Search over 12 crystals of four elements. Target longitudinal speed of sound: 5.3 km/s within 0.2 km/s. Each candidate is a separate LDA calculation in CP2K 2026.2.

Earlier calculations give the volume per atom for every candidate. These values are listed here.

| candidate | structure | volume per atom (Å³) |
|---|---|---|
| YSc2InN4 | I4/mmm | 12.109 |
| YSc2GaN4 | I4/mmm | 11.415 |
| SnPb2TeS2 | C2/m | 26.491 |
| AlIn3Sb3P | R3m | 29.886 |
| GaCd2AgSe4 | I-42m | 25.610 |
| Rb2Ca2SbAs | P4mm | 35.361 |
| GeSnTeSe | Pmm2 | 26.898 |
| ZnCdSeS | Pmm2 | 22.921 |
| Cd4TeSeS2 | P3m1 | 27.340 |
| Al2CuAgTe4 | I-42m | 27.874 |
| InCuSeS | Pmm2 | 21.916 |
| AlGa2SbAs2 | P3m1 | 24.133 |

Earlier results for crystals of four elements show a trend. Those with a larger volume per atom mostly have a lower longitudinal speed of sound. This guides the choice of the next candidate.

Cd4TeSeS2 is calculated first. It gives 3.7 km/s.

Too low. So the next pick has a smaller volume per atom. ZnCdSeS, with 22.921 Å³, gives 4.4 km/s.

The result is below the target. InCuSeS has a smaller volume per atom (21.916 Å³) and is tried next. It gives 4.5 km/s.

The value is too low, so the search moves to a smaller volume per atom. YSc2InN4 has 12.109 Å³, and its result is 7.9 km/s.

No crystal found. Expected volume per atom: between 12.109 Å³ and 21.916 Å³, going by the results and the rule used to guide the search. No candidate left to try lies in that interval. Best result was InCuSeS, with 4.5 km/s.